Matching a target density within a set of crystals that contain zinc

For 9 crystals that contain zinc, the density is computed candidate by candidate with LDA in VASP 6.6.1 until one reaches 4.208 g/cm³ within 0.200 g/cm³.

Known values of mean atomic mass for all candidates are as follows.

| candidate | mean atomic mass (u) |
|---|---|
| Ca2ZnO3 (P-3m1) | 32.3 |
| ZnCd5O6 (P-3m1) | 60.3 |
| Li3Zn (Fm-3m) | 21.5 |
| Zn2GeSnAs4 (I-4) | 77.7 |
| MgZnCd2Te4 (I-4) | 103.1 |
| VZn3 (Cu3Au type) | 61.8 |
| Zn3Tl2TeN2 (P6/mmm) | 95.1 |
| ZnCu2PbS4 (I-42m) | 66.0 |
| Li6Zn2Pt6GeSn (Fmm2) | 95.9 |

The selection is guided by earlier results for crystals that contain zinc: in these, mean atomic mass and density mostly increase together.

The first candidate, Li3Zn, gives a density of 2.412 g/cm³. The value falls short of the target. ZnCd5O6, whose mean atomic mass is higher at 60.3 u, is calculated next. It gives 8.300 g/cm³. Linear estimate: mean atomic mass of about 33.3 u. Among the remaining candidates, Ca2ZnO3 (32.3 u) is nearest and yields 4.589 g/cm³. We find no crystal that meets the criterion. The expected mean atomic mass lies between 21.5 u and 32.3 u, as inferred from the computed values and the rule used to select candidates. None of the candidates not yet computed has a mean atomic mass in that range. The closest computed value, 4.589 g/cm³, belongs to Ca2ZnO3.